## Selecting among films that contain magnesium by surface energy

The search looks among 13 films that contain magnesium for one with a surface energy of 0.743 J/m², within 0.080 J/m². Candidates are calculated one by one with MACE-MPA-0+D3(BJ) in MACE 0.3.16.

Earlier calculations provide the mean nearest-neighbour distance of all candidates. They are listed here.

```
candidate	crystal structure	film	mean nearest-neighbour distance (Å)
MgSnO2(100)	P4/nmm	4.7 Å	2.02
MgTe(11-20)	wurtzite	20.5 Å	2.76
Sr2MgB2O6(100)	C2/m	12.0 Å	1.67
LiMgN(001)	Pnma	10.0 Å	2.02
MgBi2O6(100)	P4_2/mnm	9.7 Å	2.08
MgZnSe2(11-20)	P3m1	6.1 Å	2.45
Mg4ZnO5(110)	I4/mmm	8.5 Å	2.10
SrMg2CO(11-20)	P3m1	5.6 Å	2.19
MgSiN2(110)	I-42d	9.8 Å	1.80
MgZn5O6(10-10)	P31m	14.6 Å	1.96
MgGeN2(100)	Pna2_1	8.3 Å	1.87
Mg5CdO6(100)	C2/m	9.2 Å	2.08
Mg4SiGe(101)	P4/mmm	14.5 Å	2.69
```

For films that contain magnesium, earlier results link the mean nearest-neighbour distance to the surface energy: where the mean nearest-neighbour distance is larger, the surface energy is mostly lower. The choice of candidates follows this.

LiMgN(001) comes first and gives a surface energy of 2.223 J/m².

This is too high, so a crystal with a larger mean nearest-neighbour distance is next: Mg4SiGe(101), at 2.69 Å. It gives 0.922 J/m².

With the value too high, the next candidate is MgTe(11-20), with a larger mean nearest-neighbour distance (2.76 Å). It yields 0.455 J/m².

The results so far and the rule guiding the search place the wanted crystal at a mean nearest-neighbour distance between 2.69 Å and 2.76 Å. No untried candidate falls in this range. The closest result was that of Mg4SiGe(101), at 0.922 J/m².